This search targets a mean nearest-neighbour distance of 2.657 Å, within 0.001 Å, for InSe (P-6m2). The variable is the biaxial strain in the (0001) plane, and RPBE+D3 calculations in GPAW supply each value. We restrict the runs to -2.4, -1.6, -0.8 and 0 %, and no intermediate settings are computed.

Starting at 0 %, we find 2.680 Å.

The current result is too high, and stretching a crystal usually moves its atoms apart. The next run therefore uses −0.8 % and yields 2.672 Å.

A straight line through the last two runs reaches the target at about −2.30 %. The nearest available setting is −2.4 %, and it gives 2.657 Å.

With this result inside the tolerance, the search concludes.